Selecting from crystals of three elements by effective electron mass

Calculations with LDA in GPAW 26.7.0, one candidate at a time, are to find which of 10 crystals of three elements has an effective electron mass of 0.50 mₑ within 0.03 mₑ. Before these calculations, the structures were relaxed with PBE.

Earlier calculations supply the band gap of the candidates, which the table below collects.

| candidate | band gap (eV) |
|---|---|
| VCoSi (half-Heusler) | 0.5 |
| TiSiO4 (P-3m1) | 3.1 |
| KSbS2 (R-3m) | 0.8 |
| Na2PtO2 (Immm) | 1.3 |
| SrMgCl4 (R-3m) | 3.4 |
| LiAlO2 (P4_12_12) | 4.5 |
| Ga2CdTe4 (I-4) | 0.9 |
| Ge2TeS (Pm) | 0.4 |
| Ga3InN4 (Cm) | 0.9 |
| Si3Ge3N8 (P-6) | 3.0 |

Among crystals of three elements, a larger band gap has mostly come with a larger effective electron mass in earlier results, which guides the selection.

First, Ga2CdTe4 is calculated, giving 0.09 mₑ. Since the result is too low, Si3Ge3N8 is taken next, with its larger band gap of 3.0 eV. It gives 0.37 mₑ. This result is too low, so a crystal with a larger band gap is taken next: SrMgCl4, with a band gap of 3.4 eV. It gives 0.37 mₑ. The result is too low, which points to a larger band gap. The next candidate is therefore LiAlO2, with a band gap of 4.5 eV, and it gives 0.48 mₑ. The result meets the target of 0.50 mₑ within the tolerance, so this is the crystal sought.